The task: find one of 10 crystals of space group Immm whose band gap is 3.725 eV, within 0.100 eV. We calculate candidates one by one with r2SCAN in VASP 6.6.1.

Earlier calculations give the mean nearest-neighbour distance of each candidate. The table lists them.

```
candidate,mean nearest-neighbour distance (Å)
Zn3Se2S,2.57
GaSnF5,1.95
Y2Sc3N5,2.30
Sc2TaNbO8,2.00
AlW3,2.68
ZrSi3O8,1.81
Al2Ni,2.54
HfTi2SiO8,1.87
Ti3SiO8,1.85
Nb3VO8,2.00
```

The choice follows a trend from earlier results for crystals of space group Immm: a larger mean nearest-neighbour distance mostly comes with a smaller band gap.

Candidate one is Nb3VO8. The calculation gives 0.000 eV. Below the target. Next comes ZrSi3O8, with a smaller mean nearest-neighbour distance of 1.81 Å. It gives 3.770 eV. That matches the target of 3.725 eV, and we stop here after two runs.